**Which of the crystals of four elements has the effective hole mass I am after**

Question for this entry: which of the 9 crystals of four elements reaches an effective hole mass of 0.220 mₑ (within 0.050 mₑ)? Each candidate gets its own PBEsol calculation in CP2K.

The minimum direct gap for every candidate is known from previous runs. Here they are:

```
candidate   structure  minimum direct gap (eV)
Li3Al2GaO6       C2/m                      5.1
YV2AlO8           I-4                      2.1
ScGa2InS6       P-3m1                      0.4
Ca6BiPCl6      P4/mmm                      1.8
YCuSeO            R3m                      0.9
Al2InSbAs2         Cm                      0.6
La2TiPbO6         R-3                      2.1
ScAl2InO6       P-3m1                      3.1
ZrHfPb2O6        I4/m                      2.2
```

Earlier results for crystals of four elements show that those with a larger minimum direct gap mostly have a larger effective hole mass. I use this to choose the next candidate.

1. The first candidate is ScAl2InO6, and its effective hole mass comes out as 1.540 mₑ.
2. That is too high, so next is a crystal with a smaller minimum direct gap: Al2InSbAs2, at 0.6 eV. It gives 0.113 mₑ.
3. The linear estimate from the last two results is a minimum direct gap of about 0.8 eV. The closest remaining candidate is YCuSeO, at 0.9 eV, which gives 0.231 mₑ.

That matches 0.220 mₑ within tolerance, so I have my crystal.